## GeTe (R3m): adjusting pressure to reach a required lattice parameter a

In this example, runs with r2SCAN in GPAW are made at different settings of pressure until the lattice parameter a of GeTe (R3m) lies within 0.01 Å of 4.15 Å. Only the settings 0, 1.5, 3, 4.5 and 6 GPa can be computed.

A first calculation at 0 GPa gives 4.18 Å. Result so far: too high. Physical basis for the next step: pressure usually shortens the lattice parameters. Next setting: 3 GPa, giving 4.12 Å. A straight line through the last two points puts the target near 1.5 GPa. We run at 1.5 GPa, the nearest available setting, and obtain 4.15 Å. This meets the target of 4.15 Å within the tolerance. The search is complete.